Among 14 crystals that contain magnesium, we look for one whose effective hole mass is 2.247 mₑ, to within 0.080 mₑ. Each candidate is calculated in turn with PBE, using CP2K 2026.2. The structures used here are not relaxed with the present method but had been relaxed earlier with PBEsol.

The following table gives, for each candidate, the minimum direct gap obtained in earlier calculations.

| candidate | structure | minimum direct gap (eV) |
|---|---|---|
| Mg2Zn3S5 | R3m | 2.34 |
| MgSc2S4 | spinel | 1.47 |
| MgCdGe2O6 | Pmn2_1 | 1.85 |
| Mg2SiGeO6 | R3 | 4.77 |
| Mg2SnS3 | Immm | 1.18 |
| MgTa2O6 | P4_2/mnm | 3.01 |
| Mg2Zn3SeS4 | R3m | 1.82 |
| MgTi2P2O10 | P2_1/c | 3.30 |
| MgZnH2F2 | Cmmm | 1.06 |
| Mg2SiGeN4 | Pc | 3.71 |
| Mg2TiGeO6 | R3 | 3.31 |
| MgZn3Te4 | Pm | 1.26 |
| MgZn7S8 | Pm | 2.31 |
| Mg6ZnSe7 | R-3m | 1.42 |

The choice is guided by what earlier results show for crystals that contain magnesium: a larger minimum direct gap usually comes with a larger effective hole mass.

1. We begin with Mg2TiGeO6 and obtain 1.633 mₑ.
2. The value falls short, so we pick Mg2SiGeN4, whose minimum direct gap is larger at 3.71 eV. It yields 1.496 mₑ.
3. Against expectation, Mg2SiGeN4 ends up further from the target. The minimum direct gap is a guide, not a law, and the search continues. To bring the value up, we move to a larger minimum direct gap and take Mg2SiGeO6, at 4.77 eV. The calculation gives 2.260 mₑ.

The result meets the target of 2.247 mₑ within the tolerance, and this crystal is the one sought.